**Tuning the volume per atom of H4C5 (P2_1/c) by changing the pressure**

Our goal was a volume per atom of 8.532 Å³, within 0.040 Å³, for H4C5 (P2_1/c). The question was which pressure gave this, and we found out by calculation with rVV10 in the unnamed code. We restricted ourselves to 0, 0.5, 1 and 1.5 GPa, because no calculations could be carried out at any other setting.

We started at 1 GPa and got 8.653 Å³.

We were too high at this stage. Since pressure lowers the volume per atom, we moved to 1.5 GPa, on the side that should correct this. That run gave 8.444 Å³. The search finished with no match. Between the neighbouring settings 1 GPa and 1.5 GPa the result passed through the target of 8.532 Å³, but neither run came within the tolerance. The closer of the two was 1.5 GPa, which gave 8.444 Å³. A straight line through both results reached the target at about 1.29 GPa.